Which of the 12 crystals that contain germanium reaches a formation energy of -2.766 eV/atom, within 0.090 eV/atom? To answer this, MACE-MPA-0 calculations in MACE 0.3.16 are run for one candidate at a time.

Listed below is the mean nearest-neighbour distance of every candidate, as obtained in earlier calculations.

| candidate | mean nearest-neighbour distance (Å) |
|---|---|
| PtIrSiGe (Pmn2_1) | 2.4626 |
| CoMoGe (P-62m) | 2.4298 |
| Ti2GeO6 (C222) | 1.7813 |
| TiPd6Si3Ge3 (P3m1) | 2.5271 |
| Ge2SnS3 (C2/m) | 2.6946 |
| Mn2Cu4SiGeS8 (Pm) | 2.2610 |
| Ir4SiGe3 (Cm) | 2.4787 |
| Zr2Ti2SiGe (P4mm) | 2.6252 |
| Ti2SiGe (C2/m) | 2.5996 |
| Ta3SiGe5 (C2) | 2.6612 |
| TiNbSiGeO8 (I-4m2) | 1.7651 |
| WMoSi2Ge2 (Amm2) | 2.6189 |

The choice draws on earlier results for crystals that contain germanium: those with a larger mean nearest-neighbour distance mostly show a higher formation energy.

Starting with Ti2SiGe, the calculation gives -0.493 eV/atom. With the result too high, Ti2GeO6 is chosen for its smaller mean nearest-neighbour distance of 1.7813 Å. It yields -2.717 eV/atom. Here the search stops, since this crystal meets the target within the tolerance.